# Identifying, among crystals of space group C2/m that contain oxygen, a crystal with a specified minimum direct gap

The aim here is to identify, among 14 crystals of space group C2/m that contain oxygen, a crystal whose minimum direct gap equals 7.9 eV within 0.1 eV. Candidates are calculated one after another with PBE0@PBE in GPAW. These calculations start from structures that had already been relaxed with PBEsol.

The mean atomic mass of each candidate, already known, is listed in the following table.

```
candidate   mean atomic mass (u)
ZnSnO3                     46.42
LaTa3O9                    63.52
Mg3ZnO4                    25.29
Hf3SiO8                    57.63
Si3GeO8                    23.74
Zr3HfO8                    48.35
Ga2O3                      37.49
Al3InO6                    29.18
Li3Al2GaO6                 20.04
Y2O3                       45.16
Ta2ZnO6                    58.14
TaNO                       70.32
Hf3GeO8                    61.34
K2MgHfO4                   43.12
```

Earlier results for crystals of space group C2/m that contain oxygen show that those with a higher mean atomic mass mostly have a smaller minimum direct gap, and this guides the choice of candidates.

K2MgHfO4 is calculated first and gives 6.4 eV. This result is too low, so a crystal with a lower mean atomic mass is taken next: Si3GeO8, with a mean atomic mass of 23.74 u. It gives 6.8 eV. Being too low, this value points to a crystal with a lower mean atomic mass. Li3Al2GaO6, with 20.04 u, is calculated next and gives 7.9 eV. This identifies the crystal sought, and the search concludes after three runs.